Search over number of layers for a chosen minimum direct gap in In2SeS (R3m)

Runs with PBE+D3(BJ) in VASP 6.6.1 are used to find the number of layers at which In2SeS (R3m) has a minimum direct gap of 0.944 eV, to within 0.050 eV. Calculations are available only at the following settings: 1, 2, 3 and 4 layers.

The first setting tried is 4 layers, and the value there is 0.741 eV. The first run was made at a setting at one end of the range, and its value was too low, so only settings on one side remain. The next run therefore uses 3 layers, which gives 0.931 eV. That is close enough to 0.944 eV, and no further runs are made. In total two runs were needed.